**Control of the change in volume per atom of Cs2MnAuCl6 (P-3m1) by the pressure**

We ask at which pressure the change in volume per atom of Cs2MnAuCl6 (P-3m1) reaches -16.912 % within 0.700 %, and answer this with PBE calculations in Quantum ESPRESSO 7.5. We compute this quantity only at 2, 4, 6 and 8 GPa.

At 6 GPa, the calculation yields -20.769 %. A second run at 8 GPa gives -23.887 %. It is needed because the first value is too low and one run does not show which way to move. A straight line through the last two runs reaches the target at about 3.5 GPa. The nearest available setting, 4 GPa, gives -16.751 %. With this value inside the tolerance around the target of -16.912 %, the search concludes.